**On the strain along [010] under uniaxial stress required for a given mean nearest-neighbour distance of NiPtSi2 (Pmc2_1)**

Calculations with PBEsol, performed in VASP, are used to determine the strain along [010] under uniaxial stress at which NiPtSi2 (Pmc2_1) attains a mean nearest-neighbour distance of 2.3304 Å, to within 0.0007 Å. The set of settings at which calculations were possible is limited to 0, +1.2, +2.4 and +3.6 %.

The starting point is 0 %, for which the calculation returns 2.3177 Å.
The value obtained so far is too low. Since stretching a crystal usually moves its atoms apart, the next run uses +2.4 %, which gives 2.3269 Å.
A straight line through the last two results reaches the target at about +3.3 %. The nearest available setting is +3.6 %, which gives 2.3309 Å.
This value meets the target of 2.3304 Å within the tolerance, so no further runs are required.

A summary of all runs, in the sequence in which they were made, is provided below.

```
strain (%),mean nearest-neighbour distance (Å)
0,2.3177
2.4,2.3269
3.6,2.3309
```